The question is at which strain along [0001] under uniaxial stress the mean nearest-neighbour distance of Zr2Hf2C3N (R3m) reaches 2.303 Å, within 0.001 Å. Calculations with PBE in VASP 6.6.1 answer it. Runs could be performed at -0.75, 0, +0.75 and +1.5 % and at no other settings.

At 0 %, the first run yields 2.298 Å.

The value so far is too low. Since stretching a crystal usually moves its atoms apart, the next setting is +0.75 %, which gives 2.300 Å.

Drawn through the last two runs, a straight line meets the target at about +1.88 %. The next run is at +1.5 %, the nearest setting, and gives 2.303 Å.

The result meets the target of 2.303 Å within the tolerance, so the search stops here.